**Band gap of crystals of space group I-42m: locating a target value**

Among 12 crystals of space group I-42m, we look for one with a band gap of 1.358 eV, to within 0.200 eV. Candidates are calculated one after another with PBE in FLEUR. The geometries come from an earlier relaxation with PBEsol.

The following table lists the mean atomic mass of the candidates, which is known beforehand.

```
candidate  mean atomic mass (u)
ZnBe3O4                      20
KScTi2O6                     28
CaLi2GeO4                    24
SrLi2SnS4                    44
LaYSc2O6                     41
SrCaTi2O6                    32
K2AlInTe4                    91
In4SbAs3                    101
MgZn2CdO4                    41
GaIn3Te4                    116
ScAl2BiO6                    40
Ga4Bi2SbP                   106
```

The choice is guided by earlier results for crystals of space group I-42m: in these, a higher mean atomic mass mostly comes with a smaller band gap. We start with CaLi2GeO4. The result is 4.351 eV. Too high, so a higher mean atomic mass is chosen: In4SbAs3, at 101 u. Result: 0.000 eV. The last result is too low, so the next candidate has a lower mean atomic mass: SrLi2SnS4, with 44 u. It gives 2.504 eV. The last result is too high, so the next candidate has a higher mean atomic mass: K2AlInTe4, with 91 u. It gives 1.279 eV. The result is within the tolerance, so this is the crystal that was looked for.